### Search of crystals of space group C2/m that contain palladium by shear modulus

Which of 10 crystals of space group C2/m that contain palladium has a shear modulus of 56 GPa, within 3 GPa? The shear modulus is calculated for one candidate at a time, with PET-OMat-S in UPET. Earlier calculations provide the formation energy. The table shows it for each candidate.

\begin{tabular}{lr}
\hline
candidate & formation energy (eV/atom) \\
\hline
Co5Pd3 & 0.0799 \\
Au4Pd & -0.0766 \\
CaLaPd4Ge4 & -0.7803 \\
PdIr4 & 0.0537 \\
In2NiPd & -0.3280 \\
FeNi4Pd2 & 0.0077 \\
Na4NiPdAs4 & -0.3869 \\
CuAgPd2 & -0.0651 \\
Co6Pd & 0.0444 \\
Li4NiPdAs4 & -0.4807 \\
\hline
\end{tabular}

Among crystals of space group C2/m that contain palladium, earlier results link formation energy and shear modulus. A higher formation energy mostly means a higher shear modulus. We pick candidates on that basis.

We begin with FeNi4Pd2 and get 76 GPa.

That is too high. So a crystal with a lower formation energy is next: Au4Pd, with -0.0766 eV/atom. It gives 20 GPa.

Linear estimate for the formation energy: about -0.0224 eV/atom. Nearest remaining candidate: CuAgPd2, with -0.0651 eV/atom. Result: 46 GPa.

Answer: none. After three runs, the wanted formation energy should fall between -0.0651 eV/atom and 0.0077 eV/atom. None of the remaining candidates has a formation energy in that interval. The nearest result was CuAgPd2's, at 46 GPa.